In this exercise we look for the share of Se replaced by Te at which AlCuSeS (P-4) has a lattice parameter a of 5.412 Å, within 0.010 Å. The calculations are done with PET-MAD-S 1.6+D3(BJ) in UPET. Runs are available only at 0, 25, 50, 75 and 100 %, and no intermediate settings may be used.

A first calculation at 25 % yields 5.470 Å.

The value is above the target. Since one run alone does not show the direction, we try 75 % next and obtain 5.585 Å.

That moved away from the target, so the next run is at 0 %, on the opposite side, and yields 5.415 Å.

The result is within the tolerance of the target, so we stop here, having made three runs.